Here 10 crystals of three elements are searched for a mean nearest-neighbour distance of 2.6180 Å, within 0.0300 Å. revPBE runs in SIESTA take them one after another.

Each candidate comes with a known mean atomic mass, as follows:

| candidate | mean atomic mass (u) |
|---|---|
| TiSiO4 (C2) | 23 |
| LaPd2As2 (I4/mmm) | 100 |
| SrPdF4 (I4/mcm) | 45 |
| MgTl2C2 (P-3m1) | 91 |
| Zn2PbBi (Pm) | 137 |
| TiCr2Mo (Heusler) | 62 |
| ScGaN2 (R-3m) | 36 |
| SrTiO3 (cubic perovskite) | 37 |
| Cr4MoN5 (P-6m2) | 37 |
| PbZrO3 (cubic perovskite) | 69 |

For crystals of three elements, a higher mean atomic mass has mostly come with a larger mean nearest-neighbour distance in earlier results, and the choice uses this. Starting with TiSiO4 gives 1.7160 Å. The last result is below the target, so the search moves to a higher mean atomic mass. Zn2PbBi, with 137 u, gives 2.8529 Å. A straight line through the last two results puts the target at a mean atomic mass of about 113 u. Closest among those left is LaPd2As2 (100 u), which gives 2.7416 Å. Linear estimate from the last two results: a mean atomic mass near 59 u. Of the remaining candidates, TiCr2Mo, at 62 u, comes nearest. Result: 2.6276 Å. Done in four runs: this crystal is the one that was looked for.